# Finding the share of Sn replaced by Ge that gives SnO2 (rutile) a chosen volume per atom

Calculations with PBEsol, run in GPAW, can tell us at which share of Sn replaced by Ge the volume per atom of SnO2 (rutile) comes to 12.2 Å³, within a tolerance of 0.1 Å³. Only the following settings can be computed: 0, 25, 50, 75 and 100 %.

Starting at 50 %, the calculation returns 10.8 Å³. The value is below the target, but from one run we cannot yet tell which way the setting should change. A second run at 100 % gives 9.5 Å³.

The result went in the wrong direction, so the search switches to the other side, at 0 %, which gives 12.1 Å³. The value now falls within the accepted range around the target, so the search is complete after three runs.

The table below lists every run described above, in the order in which it was carried out.

| share replaced (%) | volume per atom (Å³) |
|---|---|
| 50 | 10.8 |
| 100 | 9.5 |
| 0 | 12.1 |